Calculations with CHGNet 0.3.0 in the chgnet package were used to find the biaxial strain in the (11-20) plane that brings the volume per atom of LaFeNi4 (P-6m2) to 14.409 Å³ within 0.020 Å³. The computed settings are restricted to -1.2, 0, +1.2 and +2.4 %.

The first run, at +1.2 %, gives 14.671 Å³.

The value obtained so far is too high, and stretching a crystal usually gives it more volume. The search therefore moved to -1.2 %, where the result is 14.418 Å³.

The deviation from the target of 14.409 Å³ is within the tolerance, and the search ends after two runs.